Objective: identify which of 9 films with (10-10) faces has an ionisation energy of 4.677 eV, within 0.100 eV. The ionisation energy is calculated with PBE in SIESTA 5.4.2, one candidate at a time. Before these calculations, all structures had been relaxed with PBEsol.

Band gap for each candidate, from earlier calculations:

\begin{tabular}{lrrr}
\hline
candidate & crystal structure & film & band gap (eV) \\
\hline
GaAs(10-10) & wurtzite & 3.5 Å & 1.852 \\
GaInO3(10-10) & P6\_3/mmc & 5.8 Å & 1.404 \\
ScGa2InO6(10-10) & P-3m1 & 8.6 Å & 1.885 \\
ZrHfC2(10-10) & R-3m & 3.8 Å & 0.410 \\
CuH(10-10) & wurtzite & 7.3 Å & 0.426 \\
GaN(10-10) & wurtzite & 11.0 Å & 1.723 \\
Mg2ZnO3(10-10) & P-3m1 & 5.2 Å & 1.418 \\
ZrSiC2(10-10) & P6\_3mc & 14.3 Å & 0.331 \\
ScAl2Ga3N6(10-10) & P31m & 9.7 Å & 2.367 \\
\hline
\end{tabular}

Earlier results for films with (10-10) faces show that a larger band gap mostly goes with a higher ionisation energy. This guides the choice among films with (10-10) faces.

The search starts with GaInO3(10-10), which gives 6.230 eV. Since the value exceeds the target, ZrHfC2(10-10) is chosen next for its smaller band gap of 0.410 eV. Result: 3.342 eV. Since the value falls short of the target, CuH(10-10) is chosen next for its larger band gap of 0.426 eV. Result: 4.429 eV. The band gap window set by the results and the search rule, 0.426 eV to 1.404 eV, contains no untried candidate, so the search ends without a match. The closest result was for CuH(10-10), which gave 4.429 eV.